For YZn (CsCl type), we search for the biaxial strain in the (111) plane that gives an in-plane stress of -1.253 GPa within 0.300 GPa. The calculations use PET-MAD-S 1.6 in UPET. The available settings are -2, -1, +1 and +2 %, and no others.

The search begins at -2 %, where the result is -2.546 GPa. The value so far is too low. Since more stretching needs more tensile stress, the next run moves to -1 %, which gives -1.242 GPa. The value falls within the tolerance, and the search concludes here.